The shear modulus of crystals that contain calcium: a search for a target value

Which of 14 crystals that contain calcium has a shear modulus of 32.64 GPa, within 2.00 GPa? To find out, the shear modulus is calculated for one candidate at a time with PBE in the unnamed plane-wave code.

The table below lists, for each candidate, the formation energy obtained in earlier calculations.

```
candidate            formation energy (eV/atom)
SrCa2F6 (I4/mmm)                        -3.9127
Ca4NbAsS8 (C2/m)                        -1.2768
SrCaNCl (R3m)                           -1.4912
Ca4Mg3Ge4Pb (P-43m)                     -0.4168
CaMg2AsN (C2/m)                         -0.7351
Ca4NbPS8 (C2/m)                         -1.2593
CaTiSO2 (P3m1)                          -2.5115
Ca2Be4As3P (Cm)                         -0.6479
Ca3Mg2 (P4/mbm)                         -0.0342
Ca2Mg4As3N (Cm)                         -0.7986
Ca2TaAlO6 (P4/mmm)                      -2.9772
CaMgTi2P4 (P4/mmm)                      -0.7473
BaCaCd4Sb4 (P2/m)                       -0.5055
Ca2YInTe5 (P2_1)                        -1.1492
```

For crystals that contain calcium, earlier results suggest that the formation energy and the shear modulus tend to move in opposite directions: a higher formation energy mostly comes with a lower shear modulus. This guides the choice of candidates. Our first calculation is for Ca2YInTe5, and it returns a shear modulus of 13.12 GPa. Being below the target, the result points toward a lower formation energy, so we calculate CaTiSO2 (-2.5115 eV/atom) and find 43.48 GPa. That result is too high, so a crystal with a higher formation energy comes next: SrCaNCl, whose formation energy is -1.4912 eV/atom. It gives 32.00 GPa. Because this result meets the target of 32.64 GPa within the tolerance, this crystal is the one the search was after.